**C (P6_3/mmc): finding the biaxial strain in the (0001) plane that gives a chosen strain normal to the plane**

Using rev-vdW-DF2 in VASP 6.6.1, I searched for the biaxial strain in the (0001) plane that brings the strain normal to the plane of C (P6_3/mmc) to −0.11 %, within 0.02 %. The available settings are -1, -0.5, +0.5 and +1 %. No runs are possible between or beyond these values.

At −1 %, the first run gave −0.21 %.

Starting from the extreme setting gave a result below the target, so there was only one direction left to go. I moved to −0.5 %, and the result was −0.10 %. Since this lies within the tolerance, no further runs were needed. The search took two runs in total.